### Finding the share of S replaced by Se that gives ZnHgSnS4 (I-4) the density we want

Which share of S replaced by Se gives ZnHgSnS4 (I-4) a density of 5.1 g/cm³, to within 0.1 g/cm³? We find out by calculating with PBEsol in VASP. The runs are limited to 0, 25, 50, 75 and 100 %, and nothing in between.

At 100 %, our first calculation gives 6.2 g/cm³. Starting at an end of the range, we get a value that is too high. That leaves one direction to search in. 75 % comes next and gives 6.0 g/cm³. The value moves toward the target without reaching it. We step further to 50 % and get 5.7 g/cm³. We move in the right direction, just not far enough. Next comes 0 %, and it gives 5.1 g/cm³. We are within the tolerance now, so we can stop. In total it takes four runs.

The table below lists every run from above, in the order we ran them.

| share replaced (%) | density (g/cm³) |
|---|---|
| 100 | 6.2 |
| 75 | 6.0 |
| 50 | 5.7 |
| 0 | 5.1 |